Finding the biaxial strain in the (111) plane at which Cs2NaBiI6 (Fm-3m) reaches a given density

Runs with r2SCAN in VASP were made to find the biaxial strain in the (111) plane at which Cs2NaBiI6 (Fm-3m) had a density of 4.503 g/cm³, within 0.007 g/cm³. Calculations could be carried out only at -1.5, -0.75, 0, +0.75 and +1.5 %.

The first run, at 0 %, gave 4.430 g/cm³.

The run left the value too low. As stretching a crystal usually lowers its density, the setting was moved to -1.5 %, and the result was 4.499 g/cm³.

The result lay close enough to the target of 4.503 g/cm³, so the search stopped here.